Among 11 crystals that contain potassium, I looked for one with a mean nearest-neighbour distance of 2.16 Å, within 0.04 Å, calculating the mean nearest-neighbour distance with PBE in Quantum ESPRESSO for one candidate at a time. Each candidate's mean atomic mass, known in advance, is given below:

```
candidate                 mean atomic mass (u)
KBiP2Se6 (P2_1)                          78.39
K3Fe2Cl7 (I4/mmm)                        39.76
K4LiGaF8 (C2/m)                          27.50
KNa2Nb3S9 (P3m1)                         43.49
K2PbO3 (Cmc2_1)                          55.57
K2CaIN (P4/mmm)                          51.84
K2NaNb3Se9 (P3m1)                        72.71
KMgH3 (cubic perovskite)                 13.29
K2IF (P4/mmm)                            56.02
KNa3Te2 (P-4m2)                          60.54
K4BiSbO5 (Amm2)                          51.56
```

For crystals that contain potassium, earlier results indicate that the mean nearest-neighbour distance is mostly larger where the mean atomic mass is higher. The choice of candidates followed this.

I began with K3Fe2Cl7, whose mean nearest-neighbour distance came out as 2.66 Å. That is too high, so I took a crystal with a lower mean atomic mass next: KMgH3, with a mean atomic mass of 13.29 u. It gave 2.17 Å. This is the crystal sought. The search took two runs in total.